Using LDA in CP2K 2026.2, I looked for the share of As replaced by Te that brings the maximum gap near the Fermi level of Al6SbAs4P (C222) to 0.85 eV, to within 0.02 eV. Keep in mind that we can run it at 0, 6.25, 12.5 and 25 %, and at no other setting.

The first setting tried was 6.25 %, and it gave 1.14 eV.

That is too high, and from one run alone it isn't clear which way to go, so the second run was at 12.5 %. It gave 1.00 eV.

The linear estimate from the two latest runs is about 19.2 %. At 25 %, the nearest setting available, the result was 0.84 eV.

This result is close enough to 0.85 eV, so no further runs are needed. The search took three runs in total.